To find the pressure that brings the lattice parameter c of AlBP2 (P-3m1) to 12.293 Å (within 0.010 Å), I ran a series of PBE+D3(BJ) calculations in GPAW. The only settings I can do runs at are 2, 4, 6 and 8 GPa.

At 8 GPa the first calculation gives 12.158 Å. The result so far is too low, and pressure usually shortens the lattice parameters. That points to 6 GPa, and the run there gave 12.220 Å. The straight line through the last two results hits the target around 3.6 GPa. The closest setting is 4 GPa, and that gives 12.288 Å. That meets the target within the tolerance, after three runs.